Among 11 crystals that contain niobium, one with a mean nearest-neighbour distance of 2.7818 Å is wanted. Results within 0.0300 Å count as a match. The mean nearest-neighbour distance comes from MACE-MPA-0 calculations in MACE, done for one candidate after another. The table below shows the known mean atomic mass of each candidate.

| candidate | structure | mean atomic mass (u) |
|---|---|---|
| Ti2NbMoO8 | C222 | 34 |
| Nb2V4N3 | C2/m | 48 |
| HfTaNb2C4 | Cmmm | 74 |
| Na3TaNb2O9 | P-3m1 | 39 |
| LaYTaNbO8 | P2 | 52 |
| Hf3Nb3C5 | Cm | 79 |
| NbAg3 | Cu3Au type | 104 |
| Ta3Nb4VC5N3 | Cm | 67 |
| Nb4Co4SiGe3 | P-43m | 71 |
| ZrHfTi2Nb2N6 | P3m1 | 53 |
| Ti2TaNbO8 | Pmmm | 41 |

The choice of candidate follows earlier results. For crystals that contain niobium, the mean atomic mass and the mean nearest-neighbour distance mostly rise together. The search begins with Nb2V4N3. Its mean nearest-neighbour distance is 2.0210 Å. This result is too low. So the next candidate should have a higher mean atomic mass. I chose NbAg3, with a mean atomic mass of 104 u. It gives 2.9689 Å. From the last two results, a straight line points to a mean atomic mass near 93 u. Among those left, Hf3Nb3C5 has the closest value, 79 u. The calculation gives 2.1784 Å. After three runs, no matching crystal was found. The search rule and the earlier results set the expected mean atomic mass between 79 u and 104 u. However, no untried candidate has a mean atomic mass in this interval. The nearest result belongs to NbAg3, with a value of 2.9689 Å.